Searching crystals that contain silicon for a set minimum direct gap

The task was to find, among 10 crystals that contain silicon, one whose minimum direct gap was 2.49 eV within 0.10 eV. Candidates were calculated one at a time with PBE in CP2K 2026.2. The structures had been relaxed beforehand with r2SCAN.

Below is the mean atomic mass of each candidate, which was known before the search.

| candidate | structure | mean atomic mass (u) |
|---|---|---|
| Zn2SiSnO6 | R3 | 37.35 |
| Hf2SiSnO8 | I-4m2 | 52.65 |
| SiGe3O8 | P2 | 31.16 |
| SiGeO4 | Pmma | 27.45 |
| Si2Ge3Sn | I-4m2 | 65.46 |
| SiC | wurtzite | 20.05 |
| TiSiO4 | P321 | 23.32 |
| SiGeSnSe6 | Cc | 77.03 |
| ZrSiGe2O6 | Amm2 | 36.06 |
| FeSi | P2_13 | 41.97 |

We relied on a trend seen earlier for crystals that contain silicon, where those with a higher mean atomic mass mostly had a smaller minimum direct gap.

The search began with TiSiO4, at 3.72 eV. Since the result was too high, we chose Zn2SiSnO6, with a higher mean atomic mass of 37.35 u. It gave 2.55 eV. This was the crystal being looked for, and the search ended there.